Which of the crystals with the Heusler structure has the required minimum optical phonon frequency?

Here we search 15 crystals with the Heusler structure for a minimum optical phonon frequency of 145.06 cm⁻¹, allowing 3.00 cm⁻¹ either way. Every calculation is a PET-OMat-S run in UPET 0.3.1, made for one candidate before moving on. From earlier calculations, the mean nearest-neighbour distance of each candidate is already known, as listed below.

| candidate | mean nearest-neighbour distance (Å) |
|---|---|
| LaInCu2 | 2.9743 |
| Zr2HfGa | 2.9891 |
| MgInPd2 | 2.8109 |
| AlFe2Mo | 2.5301 |
| MgZn2Au | 2.7641 |
| MgZn2Hg | 2.8835 |
| Ni2PdSn | 2.6386 |
| Ni2CuAg | 2.5494 |
| CuAgPt2 | 2.7075 |
| MgInNi2 | 2.6737 |
| InNi2Sn | 2.7364 |
| Co2RuSi | 2.4938 |
| V2FeSi | 2.5303 |
| AlNi2Ru | 2.5244 |
| Al2NiCu | 2.5334 |

In earlier results for crystals with the Heusler structure, those with a larger mean nearest-neighbour distance have mostly had a lower minimum optical phonon frequency, so we choose candidates with this in mind.

We begin with MgInPd2, and its minimum optical phonon frequency is found to be 97.23 cm⁻¹. Too low, so a smaller mean nearest-neighbour distance is wanted. We take Al2NiCu (2.5334 Å), which yields 142.75 cm⁻¹. With this result we have found the crystal sought, and the search ends.